For ZrCo6Ge6 (P6/mmm), where does the mean nearest-neighbour distance hit 2.44 Å, to within 0.01 Å, as we vary the biaxial strain in the (11-20) plane? We find out with LDA in VASP. Keep in mind, though, that runs are possible at -1.6, -0.8, 0, +0.8 and +1.6 % and nowhere in between.

Beginning at −1.6 %, the result is 2.37 Å. The value so far is too low, and since stretching a crystal usually moves its atoms apart, the next setting to try is 0 %, which gives 2.41 Å.

The last step helped but fell short, so the next run is at +0.8 %, further along. It gives 2.42 Å. Drawing a straight line through the last two points puts the target near +2.40 %, so we go to +1.6 %, the closest available setting, and get 2.44 Å. This lands close enough to 2.44 Å, so we are done after four runs.